Which of 11 crystals that contain molybdenum has a transverse speed of sound of 3.054 km/s, within 0.060 km/s? The transverse speed of sound is calculated with PBEsol in the unnamed plane-wave code, one candidate at a time. Earlier calculations already give the mean nearest-neighbour distance of every candidate. Listed below.

| candidate | mean nearest-neighbour distance (Å) |
|---|---|
| Zr2Mo2CN (I-4m2) | 2.09 |
| Ru2WMo (P4/mmm) | 2.72 |
| HfWMoC3 (P3m1) | 2.19 |
| ZrNbMoC2 (R3m) | 2.18 |
| VW2MoC4 (Pmm2) | 2.16 |
| CuMo (P4/mmm) | 2.56 |
| WMo3 (P2/m) | 2.71 |
| CoRuMo2 (P4/mmm) | 2.63 |
| MoSn2 (P6_222) | 2.88 |
| WMoGeC (P3m1) | 2.29 |
| MoB2 (P6_3/mmc) | 1.93 |

Earlier results for crystals that contain molybdenum show that those with a larger mean nearest-neighbour distance mostly have a lower transverse speed of sound. Used this to choose the next candidate. Began with WMo3 and got 3.262 km/s. Since the last result is too high, tried Ru2WMo (a larger mean nearest-neighbour distance, 2.72 Å) and got 3.077 km/s. This is the crystal sought (target 3.054 km/s). Search stopped after two runs.